Tuning the band gap of ZnS (wurtzite) by pressure

We determine the pressure for which the band gap of ZnS (wurtzite) equals 3.46 eV within 0.02 eV, and we do so by running HSE06@PBE calculations in GPAW 26.7.0. For the geometry, we rely on a prior relaxation with PBEsol. Only the settings 0, 2.5, 5 and 7.5 GPa are open to us for calculations.

The first run, at 7.5 GPa, gives 3.88 eV. I start at one end of the range, and the result is too high. This leaves settings on one side only. With 2.5 GPa, the value becomes 3.62 eV. Drawing a straight line through the last two results, we place the target at about -0.6 GPa. At 0 GPa, the nearest setting we can use, the result is 3.47 eV. Since the value is within the tolerance, the search ends.